**Which pressure gives Mg6Sb3As (R-3m) the density we want**

At what pressure does the density of Mg6Sb3As (R-3m) come to 3.635 g/cm³ (within 0.010 g/cm³)? To find out, we ran TPSS calculations in VASP 6.6.1. Only a fixed set of settings is available for runs, namely 0, 1, 2, 3 and 4 GPa.

The first run, at 0 GPa, gives 3.485 g/cm³. Given that pressure raises the density, and with the last value too low, the search moves on to 2 GPa. That run gives 3.639 g/cm³. This is close enough to the target of 3.635 g/cm³, which ends the search after two runs.